Among 12 crystals that contain sulfur, a crystal with a longitudinal speed of sound of 4.031 km/s within 0.080 km/s is sought. The candidates are calculated one after another with PBEsol in the unnamed code. Values of the volume per atom are available from earlier calculations for all candidates and are collected in the table below.

<table>
<tr><th>candidate</th><th>structure</th><th>volume per atom (Å³)</th></tr>
<tr><td>Zn3Cd3Se2S4</td><td>P3m1</td><td>23.0</td></tr>
<tr><td>ZnAg2SiS4</td><td>Pmn2_1</td><td>20.1</td></tr>
<tr><td>Na2LiTaSe3S</td><td>Cm</td><td>38.2</td></tr>
<tr><td>Zn2AlAgS4</td><td>I-42m</td><td>19.9</td></tr>
<tr><td>CuGePS</td><td>R3m</td><td>18.4</td></tr>
<tr><td>Al3InS6</td><td>R3</td><td>18.2</td></tr>
<tr><td>GaAgSnS4</td><td>I-4</td><td>23.3</td></tr>
<tr><td>CdCu2SnSeS3</td><td>Cm</td><td>21.5</td></tr>
<tr><td>MgHgS2</td><td>Cm</td><td>23.8</td></tr>
<tr><td>ZnCuAgGeS4</td><td>I-4</td><td>19.5</td></tr>
<tr><td>MgWS4</td><td>P2/c</td><td>20.0</td></tr>
<tr><td>Zn2Cd2SeS3</td><td>R3m</td><td>22.7</td></tr>
</table>

For crystals that contain sulfur, it is known from earlier results that the longitudinal speed of sound is mostly lower where the volume per atom is larger. This relation served as a guide in the search.

For Al3InS6, the first crystal calculated, the longitudinal speed of sound comes out as 6.653 km/s.

The value is too high, and Na2LiTaSe3S, having a larger volume per atom of 38.2 Å³, is therefore examined. It gives 2.226 km/s.

The value is too low, and MgHgS2, having a smaller volume per atom of 23.8 Å³, is therefore examined. It gives 3.996 km/s.

This crystal meets the target within the tolerance and is thus the one being looked for.